We determine the pressure at which Nb4Se3S (P-6m2) attains a mean nearest-neighbour distance of 2.515 Å to within 0.002 Å, using PBEsol in the unnamed plane-wave code. No setting other than 0, 5, 10 and 15 GPa can be sampled.

A first calculation at 0 GPa returns 2.532 Å. The value obtained so far is too high. It is known that pressure usually brings the atoms closer together, so the search moves to 10 GPa and obtains 2.499 Å. Linear estimation from the two latest runs gives about 5.2 GPa. The nearest available setting is 5 GPa, which returns 2.515 Å. The run at 5 GPa gives 2.515 Å, which meets the target of 2.515 Å after three runs.